Which of the gallium vacancies has the wanted defect formation energy

Among 10 gallium vacancies, one with a defect formation energy of 4.42 eV is wanted. Results within 0.30 eV count as a match. The defect formation energy comes from PBEsol calculations in Quantum ESPRESSO, done for one candidate after another.

Earlier calculations provide the outward shift of the neighbours of all candidates. These values are listed below.

```
candidate,crystal structure,defect,mean outward shift of neighbours (Å)
Ga5InN6,P3m1,"Ga vacancy (site 2 of 5), cell of 35 atoms",0.29
AlGa2InO6,R3,"Ga vacancy (site 1 of 2), cell of 39 atoms",0.17
Ga3InP4,P-43m,"Ga vacancy, cell of 31 atoms",-0.19
GaIn3P4,P-43m,"Ga vacancy, cell of 31 atoms",-0.21
Al3GaO6,R3,"Ga vacancy, cell of 39 atoms",0.13
LiGaPd2,Heusler,"Ga vacancy, cell of 31 atoms",-0.03
Ga5SbAs4,R3m,"Ga vacancy (site 3 of 5), cell of 29 atoms",-0.38
InGaZnO4,R3m,"Ga vacancy, cell of 27 atoms",0.17
Ga2CO,P3m1,"Ga vacancy (next to 3 C and 1 O), cell of 35 atoms",0.14
Mn6GaInC2,Fm-3m,"Ga vacancy, cell of 39 atoms",0.12
```

Among gallium vacancies, a larger outward shift of the neighbours mostly goes with a higher defect formation energy. This is known from earlier results. It helps us choose the next candidate.

The first crystal to be calculated is the Ga vacancy in InGaZnO4. It gives 8.58 eV. The last result is above the target. So I looked for a smaller outward shift of the neighbours. The Ga vacancy in Ga3InP4 has an outward shift of the neighbours of −0.19 Å and gives 4.22 eV. The result lies within the tolerance. This crystal is the answer, found after two runs.